Searching crystals of space group Cm for a chosen effective electron mass

Among 13 crystals of space group Cm, we search for one whose effective electron mass equals 1.56 mₑ to within 0.01 mₑ. Each candidate is calculated in turn with GLLB-SC in GPAW. The geometries were taken from an earlier relaxation with PBE.

The minimum direct gap of every candidate is already known from earlier calculations and is collected below.

```
candidate,minimum direct gap (eV)
Mg2Hg2TeSe3,1.0
Li2CuTeS3I,2.3
YAl2N3,4.3
Ga2B3P2N3,2.5
Ge3TeSeS,1.1
MgZnCd2Te4,1.9
Al2InN3,2.9
Ga2B3As2N3,1.2
ZnPb2Se2S,2.4
Si6Ge5Sn,0.5
Zr2HfTiO8,5.3
Ge5Te4S,1.1
Zn3Te2S,1.2
```

Among crystals of space group Cm, a larger minimum direct gap has mostly gone together with a larger effective electron mass in earlier results, and the search makes use of this. The search starts with Li2CuTeS3I, whose effective electron mass is found to be 0.40 mₑ. Being below the target, this result leads us to YAl2N3, which has a larger minimum direct gap of 4.3 eV. The calculation returns 0.30 mₑ. The value for YAl2N3 went away from the target rather than toward it. Clearly the minimum direct gap is not the whole story, and the search continues. Since the value is too low, we move to a crystal with a larger minimum direct gap, namely Zr2HfTiO8 at 5.3 eV. Its result is 1.56 mₑ. Since this result falls within the tolerance, this is the crystal that was sought, found after three runs.